Matching a prescribed minimum direct gap within crystals of space group C2/c

Which of 13 crystals of space group C2/c has a minimum direct gap of 3.773 eV, to within 0.200 eV? The minimum direct gap is obtained candidate by candidate from PBE calculations in VASP.

Earlier calculations give the mean nearest-neighbour distance of each candidate, as listed in the following table.

| candidate | mean nearest-neighbour distance (Å) |
|---|---|
| Li5HfP3 | 2.527 |
| Li5ZrP3 | 2.538 |
| Li5TiP3 | 2.446 |
| VAg3O4 | 1.910 |
| K2CO3 | 1.796 |
| Ca3Ga2N4 | 2.134 |
| LiAuS2 | 2.396 |
| NaAlSi2O6 | 1.730 |
| LiTaO3 | 1.974 |
| Si5Sn3 | 2.461 |
| NbAg3O4 | 1.983 |
| CaC2 | 1.697 |
| CO2 | 1.380 |

The choice of candidates rests on a trend seen in earlier results for crystals of space group C2/c, where a larger mean nearest-neighbour distance mostly comes with a smaller minimum direct gap.

The initial calculation, for LiAuS2, yields 0.654 eV. The value lies below the target. The search therefore moves to K2CO3, with a smaller mean nearest-neighbour distance of 1.796 Å, and obtains 3.752 eV. With its result inside the tolerance, this crystal is the one sought, and no further candidates are examined.